### A search of crystals that contain scandium for a prescribed formation energy

Calculations with LDA in SIESTA are used to find, among 16 crystals that contain scandium, one with a formation energy of -2.531 eV/atom within 0.090 eV/atom. Each calculation treats a single candidate.

From earlier calculations, the mean nearest-neighbour distance of the candidates is as follows.

```
candidate           mean nearest-neighbour distance (Å)
LiSc2Ru (Heusler)                                  2.76
ScBN2 (P-3m1)                                      1.82
ScGa2InO6 (R3)                                     1.96
YSc3In2P5N (C2/m)                                  2.46
ScNbO4 (Pc)                                        1.98
ScGaSb2 (P3m1)                                     2.68
ScGe4Sn3 (Pm-3m)                                   2.83
CuScO2 (R3m)                                       1.96
ScAlAg2 (Heusler)                                  2.79
Y2ScAl5N8 (P1)                                     2.04
ScGaN2 (P-3m1)                                     2.15
ScAlInN3 (P3m1)                                    2.16
ScSb3Te5S (R3m)                                    2.91
Y2Sc4AlInN8 (P-1)                                  2.20
ScSn3As4 (Pm-3m)                                   2.83
LiScCo4Se8 (F-43m)                                 2.38
```

Earlier results for crystals that contain scandium show that those with a larger mean nearest-neighbour distance mostly have a higher formation energy. This guides the choice of the next candidate.

The first candidate is ScGe4Sn3, whose formation energy comes out as -0.007 eV/atom. Since the value is too high, the search moves to a smaller mean nearest-neighbour distance and takes ScGa2InO6 (1.96 Å), which yields -2.547 eV/atom. Since this crystal matches the target of -2.531 eV/atom, the search concludes with it.